### Search among crystals that contain manganese for a crystal with a given net spin moment per atom

We search 8 crystals that contain manganese for a net spin moment per atom of 1.072 μB, within 0.070 μB, with one r2SCAN+rVV10 calculation in VASP per candidate. Structural relaxation was carried out beforehand with PBEsol.

The density of states near the Fermi level of each candidate, known from earlier calculations, is listed below.

```
candidate   structure  DOS within 0.2 eV of the Fermi level (states/eV per atom)
MnNi2Sn       Heusler                                                      0.503
MnAl2FeSn2      P-4m2                                                      0.469
MnCo3          P4/mmm                                                      0.759
K2LiMnF6        Fm-3m                                                      0.445
MnFe6Pt        P4/mmm                                                      0.638
MnGaAgPt        F-43m                                                      0.357
MnFeCoNi         Pmm2                                                      0.730
MnMoAsP          P3m1                                                      0.459
```

For crystals that contain manganese, earlier results indicate that the net spin moment per atom is mostly larger where the density of states near the Fermi level is higher. This guides the choice. For the first candidate, MnFe6Pt, the net spin moment per atom is 2.517 μB. Since the result is too high, we turn to a lower density of states near the Fermi level and take K2LiMnF6 (0.445 states/eV per atom). It gives 0.400 μB. From the last two results, a straight line suggests a density of states near the Fermi level of about 0.506 states/eV per atom. MnNi2Sn, with 0.503 states/eV per atom, is nearest among the rest and gives 1.091 μB. The search therefore ends here, with this crystal as the one sought.